Among 9 crystals that contain germanium, which reaches a minimum direct gap of 0.94 eV to within 0.07 eV? GPAW 26.7.0 calculations with LDA, one candidate at a time, will tell. Geometries come from an earlier relaxation with rev-vdW-DF2.

The mean atomic mass of each candidate is already known:

| candidate | structure | mean atomic mass (u) |
|---|---|---|
| GeC | P-6m2 | 42 |
| Ge2IN | Pmn2_1 | 72 |
| GeSiO3 | R-3 | 30 |
| ZnGeO2 | Cm | 43 |
| Ge8Te3Se4S | Pm | 82 |
| GeSnO2 | P4mm | 56 |
| InGe2SbSe5 | P3m1 | 86 |
| Ge2TeS | R3m | 76 |
| GeH4 | C2/c | 15 |

Guide for the choice: in earlier results for crystals that contain germanium, the minimum direct gap was mostly smaller where the mean atomic mass was higher.

First run: GeC, giving 1.35 eV.

Above the target. Next is GeSnO2, whose mean atomic mass is higher at 56 u, with a result of 1.91 eV.

Against the rule of thumb, the value for GeSnO2 is further from the target. The mean atomic mass is clearly not the whole story. Since that is too high, Ge8Te3Se4S, with a higher mean atomic mass of 82 u, is next. Result: 0.48 eV.

Too low, so next comes a crystal with a lower mean atomic mass: Ge2IN, at 72 u. It gives 0.95 eV.

This crystal matches the target value 0.94 eV, so the search stops after four runs.